# Effective electron mass screening of crystals that contain tin

We calculate the effective electron mass of 11 crystals that contain tin one by one with WC in FLEUR until one lands within 0.009 mₑ of 0.158 mₑ. The structures are relaxed with r2SCAN first and then used as they are.

Earlier calculations supply the minimum direct gap for every candidate. The table collects these values.

```
candidate     structure  minimum direct gap (eV)
Mg2ZrSnO6         Fm-3m                     0.98
Sn3As4            P-43m                     0.49
KSnP             P6_3mc                     0.79
TaIrSn     half-Heusler                     1.52
TiSnPb2O6        P4/mmm                     2.28
TiNiSn     half-Heusler                     1.20
ZrSnPb2O6         Fm-3m                     2.47
SnO2           P4_2/nmc                     1.14
ZrTiSn2O6         Fm-3m                     1.72
ZrSnO3             P4mm                     2.08
SnO2             rutile                     0.93
```

The choice draws on earlier results for crystals that contain tin: where the minimum direct gap is larger, the effective electron mass is mostly larger as well.

The first candidate is TaIrSn, with an effective electron mass of 0.276 mₑ. Too high. The next choice is SnO2 (P4_2/nmc), with a smaller minimum direct gap of 1.14 eV, and it returns 0.153 mₑ. That value meets the target, which identifies this crystal and ends the search.